## Choice of biaxial strain in the (001) plane for a target strain normal to the plane in GaP (zinc blende)

Task: find the biaxial strain in the (001) plane that brings the strain normal to the plane of GaP (zinc blende) to -0.4 % (tolerance 0.1 %). Method: PBE, program: VASP. The set of settings for which results can be obtained is limited to -1, -0.5, +0.5 and +1 %.

The search begins at -0.5 %, where the value is 0.4 %. The last result is too high, and a crystal that is stretched in a plane usually gets thinner across it. Accordingly, +0.5 % is tried next. It yields -0.4 %. This meets the target -0.4 % within the tolerance. The search ends, having taken two runs.